**The band gap of As2Se3 (single layer) as a function of biaxial strain in its plane**

The question is at which biaxial strain in its plane the band gap of As2Se3 (single layer) reaches 1.177 eV, within 0.020 eV. Calculations with GLLB-SC in GPAW answer it. The crystal structures had been relaxed beforehand with r2SCAN. Calculations are available only at -1.2, 0, +1.2 and +2.4 %, so the answer must be chosen from these settings.

The search begins at +1.2 % with a value of 1.115 eV. This is too low, and one run does not show which way to go, so a second run follows at +2.4 %. It gives 1.008 eV.

A linear estimate from the last two results puts the target at about +0.5 %, so the run is made at 0 %, the closest setting available, and gives 1.219 eV. No available setting meets the target. The results for 0 % and +1.2 %, which are neighbouring settings, bracket 1.177 eV, but neither lies within the tolerance. The closer is 0 %, with 1.219 eV, and a straight line between the two results reaches 1.177 eV at about +0.5 %.